This entry records a search for the biaxial strain in the (0001) plane that brings the band gap of InAlSb2 (R3m) to 0.615 eV, with a tolerance of 0.007 eV. Each run uses SCAN in VASP 6.6.1. Calculations are available only at -0.75, 0, +0.75 and +1.5 %.

At 0 %, the first calculation gives 0.582 eV. As the result is too low and the direction is not yet known, a further run is made at −0.75 %. This gives 0.613 eV. As this is within the tolerance around the target, the search ends.